Screening crystals that contain calcium for a chosen band gap

Aim of this series: pick out, from 9 crystals that contain calcium, a crystal with a band gap of 5.98 eV within 0.10 eV, calculating one candidate at a time with LDA in FLEUR MaX-R8.1. The calculations started from structures already relaxed with PBEsol.

The table gives the known mean atomic mass of every candidate.

| candidate | structure | mean atomic mass (u) |
|---|---|---|
| CaMnBi2 | P4/nmm | 128.24 |
| CaZnTeSe | R3m | 78.01 |
| CaMg3F8 | Pm-3m | 22.08 |
| Ca2ZrHfO6 | Fm-3m | 44.59 |
| Ba2CaOsO6 | Fm-3m | 60.10 |
| CaCd | CsCl type | 76.24 |
| CaMgO2 | P4/mmm | 24.10 |
| CaSnO3 | R-3 | 41.36 |
| CaTiO3 | cubic perovskite | 27.19 |

For crystals that contain calcium, earlier results showed mean atomic mass and band gap moving in opposite directions: where the mean atomic mass was higher, the band gap was mostly smaller. The candidates were chosen accordingly.

Started with CaSnO3, which gave 2.99 eV. Too low, so a crystal with a lower mean atomic mass was taken next: CaMg3F8 (mean atomic mass 22.08 u). It gave 6.01 eV. The run on CaMg3F8 gave 6.01 eV, which met the target of 5.98 eV. Search complete after two runs.